Which biaxial strain in its plane brings NbReWS6 (single layer) to the wanted band gap

At which biaxial strain in its plane does NbReWS6 (single layer) reach a band gap of 1.2 eV, within 0.1 eV? I worked this out with r2SCAN calculations in VASP 6.6.1. Runs are possible at 0, +1.2, +2.4 and +3.6 % and at no setting in between.

At 0 %, the first result was 1.4 eV. After the first result came back too high at an end of the range, the search could only go one way. +2.4 % was next in line and returned 0.9 eV. Drawing a straight line through the last two results puts the target near +1.0 %, so I went to the closest setting, +1.2 %, and got 1.1 eV. With that, the target of 1.2 eV is met within the tolerance, and the search is done.